### Finding the pressure that gives YTaO4 (P-4m2) a chosen lattice parameter a

The question here is which pressure brings the lattice parameter a of YTaO4 (P-4m2) to 3.541 Å, with a tolerance of 0.002 Å. The runs were done with PBEsol in SIESTA 5.4.2. The set of possible settings is limited to 0, 2.5, 5, 7.5 and 10 GPa.

At 0 GPa, the first result is 3.557 Å. Because pressure usually shortens the lattice parameters, a value that is too high calls for 5 GPa next. This run gives 3.535 Å. A straight line through the last two runs reaches the target at about 3.6 GPa. The nearest available setting is 2.5 GPa, which gives 3.545 Å. Neither 2.5 GPa nor 5 GPa gives a result within the tolerance, although the target of 3.541 Å lies between them and no setting lies between the two. Of these, 2.5 GPa is closest, with 3.545 Å. Drawing a straight line between the two results, the target would be reached at about 3.5 GPa.